Question: which of 10 crystals that contain palladium has a Fermi velocity of 8.88 ×10⁵ m/s, within 0.30 ×10⁵ m/s? The Fermi velocity is calculated with PBE in VASP 6.6.1, one candidate at a time.

From earlier calculations, the volume per atom is known for every candidate. It is listed below.

```
candidate  structure  volume per atom (Å³)
PdSi       rock salt                16.172
Li2InPd        F-43m                16.446
CuAgPdSn       F-43m                16.793
TiCdPd2       P4/mmm                16.974
AgAu2Pd        F-43m                17.284
TiPdPt2         P4mm                15.524
FePd3         I4/mmm                14.680
LiPd2Sn      Heusler                16.015
MnPdPtRu        Pmmm                14.414
FePd3          Fm-3m                14.884
```

The choice rests on earlier results for crystals that contain palladium. In these, the volume per atom and the Fermi velocity mostly rise together.

1. For TiCdPd2, the first candidate, the calculation gives 3.22 ×10⁵ m/s.
2. Too low. Next comes a crystal with a larger volume per atom, AgAu2Pd (17.284 Å³). Result: 9.00 ×10⁵ m/s.

That is close enough to 8.88 ×10⁵ m/s. This crystal is the answer.